Problem: which of 15 crystals that contain lead has a formation energy of -1.953 eV/atom, within 0.090 eV/atom? We calculate the formation energy one candidate at a time, with PBE in VASP.

Earlier calculations provide one number per candidate, the volume per atom. The table shows them.

```
candidate,volume per atom (Å³)
Cd2AuPtPb2 (F222),23.6
Hf3Co2PtPb3 (P-6),19.0
CaMg4PbS6O24 (P-3),13.3
GeSn2Pb (Pm),35.0
Si3SnPbC3 (Pmm2),15.3
ZnCdPb3Se5 (Cm),27.4
Ge4Sn3Pb (Amm2),30.8
Pb2SO5 (C2/m),16.6
NdCo2SnPb (P4/nmm),20.8
BaPb3 (R-3m),34.8
MgZn3Pb2S6 (P4/mmm),21.8
LiSiPb (P6_3/mmc),21.9
Ti2SnPb3O9 (Pm),14.6
Ge2Sn3Pb9 (R3m),39.3
TaPb2SbO6 (P4/mmm),14.7
```

Among crystals that contain lead, a larger volume per atom mostly goes with a higher formation energy. This is known from earlier results. It helps us choose the next candidate. The first candidate is BaPb3. Its formation energy comes out as -0.390 eV/atom. This is too high. So we choose a crystal with a smaller volume per atom: Hf3Co2PtPb3, with 19.0 Å³. It gives -0.218 eV/atom. With Hf3Co2PtPb3, the search took a step backwards. The volume per atom is evidently not the only influence. We keep searching. We are above the target. We therefore move to a smaller volume per atom. The candidate CaMg4PbS6O24 has 13.3 Å³ and gives -1.929 eV/atom. This is within the tolerance. So this crystal is the one we were looking for.